Sought: the strain along [001] under uniaxial stress that gives C (diamond) a minimum direct gap of 5.25 eV, within 0.03 eV. All runs were made with vdW-DF-cx in SIESTA. No settings other than -3, -2, -1 and 0 % were considered in the calculations.

The value obtained in the first run, at 0 %, is 5.61 eV.

The extreme setting used first gave too high a value. Consequently, only the settings on one side were left to be tried, and the run with −2 % followed, yielding 5.24 eV. This value lies within the tolerance, so the search was concluded after two runs.